Problem: find a crystal among 10 crystals that contain zinc with an effective electron mass of 0.08 mₑ, within 0.02 mₑ. Method: calculate the effective electron mass with r2SCAN in GPAW, candidate by candidate.

The band gap of the candidates, from earlier calculations, is as follows.

| candidate | structure | band gap (eV) |
|---|---|---|
| Zn2CdS3 | I-4m2 | 2.127 |
| Zn3HgTe3Se | Cm | 0.789 |
| Zn3Te2Se | Imm2 | 1.602 |
| ZnWPb2O6 | Fm-3m | 3.004 |
| ZnSe | P3m1 | 1.921 |
| Sr3ZnO4 | Cmmm | 2.522 |
| ZrZnCu2Se4 | I-42m | 1.005 |
| MgZnSiO4 | C2/m | 4.111 |
| Na6ZnS4 | P6_3mc | 2.733 |
| Mg5ZnO6 | P31m | 3.706 |

The choice is guided by earlier results for crystals that contain zinc, in which a larger band gap mostly comes with a larger effective electron mass.

We begin with Sr3ZnO4. Its effective electron mass comes out as 0.33 mₑ.

The value exceeds the target, which points to a crystal with a smaller band gap. ZnSe has 1.921 eV, and its calculation gives 0.13 mₑ.

From a straight line through the two latest results, we expect the target near a band gap of 1.771 eV. The nearest remaining candidate is Zn3Te2Se, with 1.602 eV, which gives 0.12 mₑ.

This is too high, so the next candidate should have a smaller band gap: ZrZnCu2Se4, with 1.005 eV. It gives 0.64 mₑ.

The result for ZrZnCu2Se4 moved away from the target, against the rule of thumb, so the band gap is not all that counts. The search continues. To bring the value down, we pick a crystal whose band gap is smaller: Zn3HgTe3Se, at 0.789 eV. The result is 0.09 mₑ.

This is the crystal we were looking for, so the search ends here.